The aim is to identify, among 15 lead-doped crystals, a crystal with a change in volume per atom within 0.1 % of 3.4 %. The change in volume per atom is obtained with SevenNet-0+D3(BJ) in SevenNet for a single candidate at a time. Earlier calculations provide the distance to the site's neighbours for every candidate. These values are given in the following table.

```
candidate    crystal structure                      defect  mean distance to neighbours (Å)
BiSBr                     Pnma  Pb-doped, cell of 24 atoms                            2.960
Sb4SeS5                     Cm  Pb-doped, cell of 30 atoms                            2.953
Bi3SbTe3Se3                 Cm  Pb-doped, cell of 30 atoms                            3.126
La2O3                    P-3m1  Pb-doped, cell of 45 atoms                            2.643
GaInSe2                  P-6m2  Pb-doped, cell of 32 atoms                            2.790
CdP2                    Pna2_1  Pb-doped, cell of 24 atoms                            2.671
AlGa2AsP2                 P3m1  Pb-doped, cell of 24 atoms                            2.642
Sc2InN3                  P-3m1  Pb-doped, cell of 36 atoms                            2.441
InSe                  P6_3/mmc  Pb-doped, cell of 32 atoms                            2.827
Al3Ga2InN6                P3m1  Pb-doped, cell of 36 atoms                            2.232
Cs2CuAuO2                 C2/m  Pb-doped, cell of 36 atoms                            2.236
Sc2GaInN4               P2_1/m  Pb-doped, cell of 32 atoms                            2.353
Y2O3                      Ia-3  Pb-doped, cell of 40 atoms                            2.422
BiSb3Te4Se2                 Cm  Pb-doped, cell of 30 atoms                            3.156
NaLiTaNbO6                  R3  Pb-doped, cell of 40 atoms                            2.557
```

Within lead-doped crystals, earlier calculations show that a smaller change in volume per atom mostly accompanies a larger distance to the site's neighbours. Candidates are chosen with this in mind.

The search begins with Pb-doped Bi3SbTe3Se3. Its change in volume per atom is calculated to be 0.2 %. This is too low, so a crystal with a smaller distance to the site's neighbours is taken next: Pb-doped Sc2GaInN4, whose distance to the site's neighbours is 2.353 Å. It gives 3.5 %. The search thus ends with this crystal, whose value matches the target of 3.4 % within the tolerance.